We want to find, among 8 crystals of three elements, a crystal with a Debye temperature of 309.4 K, allowing 10.0 K either way. The Debye temperature is calculated for one candidate after another with PET-OMat-S in UPET 0.3.1. Before we start, it helps to look at the mean nearest-neighbour distance of each candidate, which is known from earlier calculations.

| candidate | mean nearest-neighbour distance (Å) |
|---|---|
| ThCoSn (P-62m) | 2.85 |
| Li2FeTe2 (P-4m2) | 2.73 |
| Co3Ni4Pd (P2/m) | 2.46 |
| Si5SnC6 (R3) | 1.92 |
| NiAg2Sn (P3m1) | 2.69 |
| HfGaAu (half-Heusler) | 2.71 |
| Co6AgIr (P-6m2) | 2.51 |
| PdRuSi2 (P4/mmm) | 2.58 |

Earlier results tell us something helpful about crystals of three elements: those with a larger mean nearest-neighbour distance mostly have a lower Debye temperature. We let this guide the search.

Our first calculation is for HfGaAu, with a result of 246.9 K. Too low. The next candidate should have a smaller mean nearest-neighbour distance, so we take NiAg2Sn, at 2.69 Å, and get 162.2 K. This is a reminder that a rule of thumb can fail: NiAg2Sn took us further from the target. The mean nearest-neighbour distance is not the only factor, so we keep searching. We are below the target, so we go to Co6AgIr, whose mean nearest-neighbour distance of 2.51 Å is smaller. This gives 363.3 K. From a linear estimate through the last two points, the target lay near a mean nearest-neighbour distance of 2.56 Å. The nearest candidate left was PdRuSi2, with 2.58 Å. Its result was 311.3 K. This lies within the tolerance, so the search ends with this crystal.